The aim here is to find the biaxial strain in the (001) plane that gives Si2GeSn (Pmm2) a volume per atom of 24.578 Å³, within 0.050 Å³. All runs use PET-OMAD-S, in UPET. Values can be obtained at 0, +1.5, +3 and +4.5 %, but not in between.

A first run is made at 0 %. The result is 23.873 Å³. So far the value is too low. It is known that stretching a crystal usually gives it more volume. The search therefore moves to +1.5 %, which gives 24.229 Å³.

By a linear estimate from the last two runs, the target lies at about +3.0 %. The next run is at +3 %, the closest setting. It gives 24.552 Å³. This meets the target of 24.578 Å³ within the tolerance. The search is complete.